I want to find, among 10 crystals of space group P3m1, one with a mean nearest-neighbour distance of 2.5761 Å, within 0.0090 Å. I compute the candidates one after another with PBE in VASP 6.6.1.

The mean atomic mass is already known for each candidate:

| candidate | mean atomic mass (u) |
|---|---|
| CdSnSe2 | 97.3 |
| ZnInNiSn | 89.4 |
| InCuAu2Sb | 138.8 |
| CoCuAg | 76.8 |
| ZnSnAs2 | 83.5 |
| Mg2BeSeS2 | 33.5 |
| Mg8Te3SeS4 | 49.0 |
| Al3CoNiIr | 65.1 |
| MgZn2Te2Se | 81.5 |
| CoPd3Te2SeS | 93.1 |

Guide for the search: among crystals of space group P3m1, earlier results show that a higher mean atomic mass mostly comes with a larger mean nearest-neighbour distance. My first calculation is for CdSnSe2. It gives 2.7410 Å. Since the result exceeds the target, I choose Al3CoNiIr, with a lower mean atomic mass of 65.1 u. It yields 2.5106 Å. Drawing a straight line through the last two results gives a mean atomic mass of about 74.3 u for the target. Of those left, CoCuAg is closest, at 76.8 u. The result is 2.5792 Å. That matches the target of 2.5761 Å within the tolerance, and I stop after three runs.